**Determination of the thickness of a film with (11-20) faces at which HfSiC2 (P3m1) attains a specified surface energy**

A value of the thickness of a film with (11-20) faces is sought for which HfSiC2 (P3m1) has a surface energy of 1.62 J/m², within 0.02 J/m². The surface energy is calculated with PBEsol using VASP 6.6.1. Runs are limited to the following settings: 5, 6.7, 8.4 and 10.1 Å.

The search is begun at 8.4 Å, where 1.56 J/m² is found. Too low a value is obtained, and with one run alone the direction cannot be judged. A second run at 10.1 Å gives 1.46 J/m². The direction was wrong, and the setting is therefore moved to the other side, to 6.7 Å. This gives 1.63 J/m². With this result inside the tolerance, the search is complete after three runs.

The following table lists every run mentioned in the preceding text, in the sequence in which the runs were made.

```
thickness (Å),surface energy (J/m²)
8.4,1.56
10.1,1.46
6.7,1.63
```